The question is this. Which of 13 crystals that contain indium has a mean nearest-neighbour distance of 2.612 Å, within 0.030 Å? The mean nearest-neighbour distance is calculated for one candidate at a time, with CHGNet 0.3.0 in the chgnet package. The mean atomic mass requires no new calculation. The table shows it for every candidate.

| candidate | mean atomic mass (u) |
|---|---|
| InCu3O2 (R-3m) | 56.24 |
| InN (Pa-3) | 64.41 |
| GaInCu2W4O16 (C2) | 54.29 |
| In3AsP2 (Imm2) | 80.22 |
| GaIn3N4 (Cm) | 58.78 |
| SrVInO4 (I4mm) | 45.34 |
| In4As3P (P-43m) | 89.38 |
| InP (zinc blende) | 72.90 |
| In2Ge2O7 (Fd-3m) | 44.26 |
| InAgMo2O8 (I-4) | 45.22 |
| GaInO3 (R3c) | 46.51 |
| Y2GaIn2As (Amm2) | 92.02 |
| GaIn3As2P2 (Amm2) | 78.25 |

Among crystals that contain indium, a higher mean atomic mass mostly goes with a larger mean nearest-neighbour distance. We use this to guide the search. A first calculation, for InP, gives a mean nearest-neighbour distance of 2.580 Å. The value is too low. A higher mean atomic mass is called for, so GaIn3As2P2 comes next (78.25 u). The result is 2.511 Å. The rule of thumb fails for GaIn3As2P2. Its result lies further from the target. So the mean atomic mass is only a partial guide, and the search continues. As the result is too low, In3AsP2 is calculated next, its mean atomic mass of 80.22 u being higher. It yields 2.593 Å. This crystal meets the requirement, and the search ends.